# Finding the pressure that gives InAgO2 (R-3m) a target volume per atom

For InAgO2 (R-3m), the pressure is varied until the volume per atom comes to 13.137 Å³ within 0.070 Å³. Runs use GPAW with PBEsol. Only the settings 0, 4, 8 and 16 GPa are available for runs.

The first run, at 4 GPa, gives 14.152 Å³. The value is too high, and pressure lowers the volume per atom. The next setting is therefore 8 GPa, with a result of 13.764 Å³.

Drawing a straight line through the last two runs puts the target at about 14.5 GPa. The run at 16 GPa, nearest to it, gives 13.119 Å³. The run at 16 GPa gives 13.119 Å³, which meets the target of 13.137 Å³. The search took three runs.

Each run from this workflow appears below, in the sequence in which it was made.

```
pressure (GPa),volume per atom (Å³)
4,14.152
8,13.764
16,13.119
```